This memo sets out a search for the pressure giving NaH (rock salt) a band gap of 3.767 eV within 0.020 eV, using PBEsol calculations in GPAW 26.7.0. The settings that can be calculated are 0, 3, 6 and 12 GPa. Values in between cannot be run.

We began at 0 GPa, which gives 3.619 eV. The initial run was made at a limit of the range, and its value is below the target. With only one side left to explore, the next run is 6 GPa. The result is 3.902 eV. On a linear estimate the target lies at roughly 3.1 GPa, so the next run was at 3 GPa. It gives 3.778 eV. The value falls within tolerance, which concludes the search after three runs.